## Screening crystals of three elements for band gap

Problem: find one of 10 crystals of three elements with a band gap of 5.799 eV, allowing 0.100 eV. Calculations use B3LYP in the unnamed plane-wave code, one candidate at a time.

The mean nearest-neighbour distance of each candidate is known from earlier calculations and is listed below.

```
candidate  structure  mean nearest-neighbour distance (Å)
LuSiO           R-3m                                 2.28
AlAgS2          P3m1                                 2.44
LiScO2          R-3m                                 1.85
ScAgO2          R-3m                                 2.11
AgGaS2          P3m1                                 2.49
CuScO2          R-3m                                 1.92
ScAgS2          P3m1                                 2.55
LiAlS2         I-42d                                 2.32
LiGaS2         I-42d                                 2.35
AlAuTe2        I-42d                                 2.71
```

Earlier results for crystals of three elements show that those with a larger mean nearest-neighbour distance mostly have a smaller band gap. This guides the choice of the next candidate.

The first candidate is LiGaS2. Its band gap comes out as 4.278 eV.

The result falls short of the target. We therefore choose CuScO2, whose mean nearest-neighbour distance is smaller (1.92 Å), and obtain 4.055 eV.

CuScO2 does not follow the expected trend, and its result lies further from the target. Factors other than the mean nearest-neighbour distance play a part. We continue. To raise the result, a crystal with a smaller mean nearest-neighbour distance is selected: LiScO2 (1.85 Å). Its calculation yields 5.771 eV.

LiScO2 meets the target with 5.771 eV. The search took three runs.